**Matching a target mean nearest-neighbour distance among crystals that contain boron**

Here we search 13 crystals that contain boron for a mean nearest-neighbour distance of 2.3956 Å, to within 0.0300 Å. Each candidate is calculated in turn with r2SCAN, using the unnamed code.

Here is the mean atomic mass of every candidate, which is known beforehand.

| candidate | structure | mean atomic mass (u) |
|---|---|---|
| B2AsP | Cm | 32 |
| Al2B4Sb2As3P | Cm | 50 |
| B2PN | Pmn2_1 | 17 |
| HfB | rock salt | 95 |
| Co8BC3 | C2/m | 43 |
| In3BN4 | P3m1 | 51 |
| B3SbAsP | P3m1 | 43 |
| Ga3InBAs5 | R3m | 71 |
| Ga2BC2 | I4/mmm | 35 |
| Ta2CrB2 | P4/mbm | 87 |
| LaLuRh6B4 | P6/mmm | 81 |
| GaInBN3 | P3m1 | 40 |
| YB2C2 | P4/mbm | 27 |

Among crystals that contain boron, a higher mean atomic mass has mostly gone with a larger mean nearest-neighbour distance in earlier results. That is used here to pick candidates.

The first candidate is Ga3InBAs5, with a mean nearest-neighbour distance of 2.3637 Å. Too low, so the next pick has a higher mean atomic mass. That is LaLuRh6B4, at 81 u, and it comes out at 2.3497 Å. The result for LaLuRh6B4 moved away from the target, against the rule of thumb, so mean atomic mass is not all that counts. The search goes on. Since the value falls short, we turn to Ta2CrB2, with a higher mean atomic mass of 87 u. The result is 2.1704 Å. The value for Ta2CrB2 drifted away from the target despite its mean atomic mass. So mean atomic mass is not all that matters, and the search carries on. Since the value falls short, we turn to HfB, with a higher mean atomic mass of 95 u. The result is 2.4127 Å. This crystal fits the target, and the search ends here.